In this example, runs with PBE in the unnamed code are made at different settings of pressure until the mean nearest-neighbour distance of CaMn2Sb2 (P-3m1) lies within 0.0060 Å of 2.7418 Å. Runs can be carried out at 0, 2, 4 and 6 GPa, and at no other setting.

Starting at 0 GPa, the calculation gives 2.7615 Å. So far the value is too high. It is known that pressure usually brings the atoms closer together. The search therefore moves to 4 GPa, with the result 2.7030 Å. A straight line through the last two runs reaches the target at about 1.3 GPa. The nearest available setting is 2 GPa, which gives 2.7305 Å. Neither 0 GPa nor 2 GPa gives a result within the tolerance, although these neighbouring settings bracket the target of 2.7418 Å. Of the two, 2 GPa is closer, with 2.7305 Å. Interpolating linearly between them gives about 1.3 GPa for the target.